**Searching crystals that contain aluminium for a target band gap**

The task is to find, among 8 crystals that contain aluminium, a crystal with a band gap of 1.612 eV, within 0.100 eV. Each candidate is calculated in turn with PBEsol in VASP.

Earlier calculations give the mean nearest-neighbour distance of each candidate, listed below.

| candidate | structure | mean nearest-neighbour distance (Å) |
|---|---|---|
| Al5SbAs2P2 | P1 | 2.4188 |
| AlGaCu | Pmmm | 2.4888 |
| AlP | P4_2/mnm | 2.3529 |
| Al3Ni | Cu3Au type | 2.6965 |
| Al2In3Sb5 | R3m | 2.7365 |
| AlSb | zinc blende | 2.6712 |
| YAl3N4 | Cm | 1.9314 |
| YScAl2O6 | P2_1/c | 1.8445 |

Earlier results give us a hint for crystals that contain aluminium. Those whose mean nearest-neighbour distance is larger mostly have a band gap that is smaller, so we pick candidates with that in mind.

1. First up is AlGaCu. Its band gap is 0.000 eV.
2. We need to go up, so we try a smaller mean nearest-neighbour distance: YAl3N4 at 1.9314 Å, which gives 2.409 eV.
3. With the result above the target, the next choice is AlP, which has a larger mean nearest-neighbour distance of 2.3529 Å. Its result is 1.674 eV.

This crystal is the one we were looking for, and the search stops here.